Which of 11 crystals that contain yttrium has a longitudinal speed of sound of 8.72 km/s, within 0.10 km/s? To find out, we calculate the longitudinal speed of sound with PBEsol in the unnamed plane-wave code for one candidate after another.

Before the search, we already know the mean atomic mass of each candidate, as listed below.

```
candidate         mean atomic mass (u)
YSc4GaN6 (Cmmm)                   35.2
YNbO4 (C2/c)                      41.0
YAl2N3 (P2_1/m)                   30.8
Y3Sc4N7 (R-3m)                    38.9
Y3InN4 (I4/mmm)                   54.7
YIr5 (P6/mmm)                    175.0
Y2ScAg3O6 (C2/m)                  53.5
Y2Ni3S2 (R-3m)                    59.7
YHfN2 (R-3m)                      73.9
LaYAl6 (P-6m2)                    48.7
Y2Se3 (P-3m1)                     82.9
```

Among crystals that contain yttrium, a higher mean atomic mass has mostly gone with a lower longitudinal speed of sound in earlier results. We use this to pick the next candidate. The search begins with Y3Sc4N7, and the result is 8.56 km/s. Since the value falls short of the target, YSc4GaN6 was taken next because of its lower mean atomic mass of 35.2 u. The result is 8.73 km/s. That matches the target of 8.72 km/s, so this crystal is the one sought.